This section reports on a search among 13 crystals of space group Pm-3m for one with a volume per atom of 17.63 Å³, with a tolerance of 0.90 Å³. Each candidate is calculated in turn with PBE in the unnamed plane-wave code. The known values of mean atomic mass for the candidates are collected in the table below.

```
candidate,mean atomic mass (u)
Na3AuBi,94.98
TaBe3Al,46.99
Ta3GaC3,92.66
AlN,20.49
SbSe4,87.53
Nb3CdB,80.39
Mo2C3,45.59
ScIn4,100.85
Ni3AgC,59.19
NaZr4,77.58
Zr3SiO8,35.81
Ru4Si3,69.79
Ta3BeAl,115.77
```

Among crystals of space group Pm-3m, earlier results indicate that a higher mean atomic mass mostly goes with a larger volume per atom. The selection of candidates is guided accordingly.

The first candidate is SbSe4, whose volume per atom comes out as 25.92 Å³. The result lies above the target. Accordingly, Ni3AgC was selected, whose mean atomic mass of 59.19 u is lower. Its calculation yielded 11.29 Å³. From a linear estimate through the last two points, a mean atomic mass of about 71.47 u is expected to meet the target. Ru4Si3, with 69.79 u, lies closest, and it gave 16.95 Å³. This identifies the crystal sought, and no further candidates need to be examined.